## The formation energy of crystals that contain zinc and the choice of a suitable crystal

Among 12 crystals that contain zinc, one is sought whose formation energy equals -0.47 eV/atom within 0.02 eV/atom. The candidates are calculated one after the other with PBEsol in VASP. The following table gives the mean atomic mass of all candidates, as known beforehand.

| candidate | structure | mean atomic mass (u) |
|---|---|---|
| ZnSnSe2 | P3m1 | 86 |
| Zn3Pt2 | P6_3/mmc | 117 |
| ZnCdTe2 | P3m1 | 108 |
| Zn4Pb4SeS7 | Cm | 87 |
| Zn3CdS4 | P3m1 | 55 |
| ZnPtGe2 | Pnnm | 101 |
| MnZnTeSe | Cm | 82 |
| Zr10ZnCdPb6 | P-31m | 130 |
| MnZnTe2 | P-4m2 | 94 |
| ZnCd3Te4 | Cmmm | 114 |
| Zn5TeSe2S2 | I4mm | 68 |
| Zn4Se3S | R3m | 66 |

Earlier results for crystals that contain zinc show that those with a higher mean atomic mass mostly have a higher formation energy. This guides the choice of candidates.

Starting with Zn4Se3S, the calculated formation energy is -0.69 eV/atom.

Since the value is too low, a candidate with a higher mean atomic mass is chosen, namely MnZnTe2 (94 u). The calculation gives -0.14 eV/atom.

The last two results suggest, by a linear estimate, a mean atomic mass of about 77 u. MnZnTeSe is closest among those left, at 82 u. It yields -0.18 eV/atom.

As the value exceeds the target, the next candidate should have a lower mean atomic mass. This is Zn5TeSe2S2, at 68 u, which gives -0.41 eV/atom.

Since the required mean atomic mass should lie between 66 u and 68 u, as the results and the guiding rule indicate, and since no untried candidate has a mean atomic mass in that interval, the search closes without a result. The closest value found was Zn5TeSe2S2's, -0.41 eV/atom.